**Reaching a chosen Fermi velocity in TaAl2Ni (I4/mmm) by adjusting the pressure**

This work finds, by LDA calculations with Quantum ESPRESSO, the pressure for which the Fermi velocity of TaAl2Ni (I4/mmm) equals 2.73 ×10⁵ m/s to within 0.01 ×10⁵ m/s. Geometry relaxation had been carried out with PBEsol before these calculations. The accessible settings are limited to 0, 1.5, 3, 4.5 and 6 GPa.

The first run, at 0 GPa, gives 2.66 ×10⁵ m/s. Starting from the outermost setting produced a result that was too low. This leaves one side of the range, and 3 GPa is tried next, giving 2.73 ×10⁵ m/s. This lies within the tolerance of the target, so the search ends after two runs.